Finding the strain along [001] under uniaxial stress that gives PtS (P4_2/mmc) a chosen minimum direct gap

Which strain along [001] under uniaxial stress gives PtS (P4_2/mmc) a minimum direct gap of 0.398 eV? A deviation of up to 0.006 eV is accepted. The minimum direct gap is calculated with PBE in VASP 6.6.1. Runs are possible only at -2.25, -1.5, -0.75 and 0 %.

The first setting tried is 0 %. It yields 0.359 eV.
The value from the first run is too low. That run used an extreme setting, so every remaining setting lies on one side. We try -1.5 % next and get 0.443 eV.
A straight line through the last two runs reaches the target near -0.70 %. The nearest available setting is -0.75 %, which gives 0.402 eV.
Close enough to the target of 0.398 eV. The search ends after three runs.

The following table gathers the runs above in the order made.

```
strain (%)	minimum direct gap (eV)
0	0.359
-1.5	0.443
-0.75	0.402
```